## Locating the biaxial strain in the plane normal to [001] at which Hf (hcp) attains a given pressure

This section reports on a search for the biaxial strain in the plane normal to [001] at which Hf (hcp) attains a pressure of −2.4 GPa, with a tolerance of 0.2 GPa. All runs use PBE in the unnamed code. Only the settings -3, -2.5, -2, -1.5, -1, -0.5, +0.5, +1, +1.5, +2 and +3 % are open to calculation in the present work.

The initial run was made at −1.5 % and produced 2.1 GPa. Because stretching a crystal lowers the pressure in it, a value that is too high indicates which side of the range to pursue. The run at +0.5 % was chosen on that basis and yields −0.7 GPa. A straight line through the last two runs reaches the target at about +1.71 %. The nearest available setting is +1.5 %, which gave −1.9 GPa. On a straight-line estimate through the last two results, the target lies at about +1.92 %. The next run was therefore made at +2 %, the nearest possible setting, and gave −2.5 GPa. The search is therefore complete, having required four runs in total.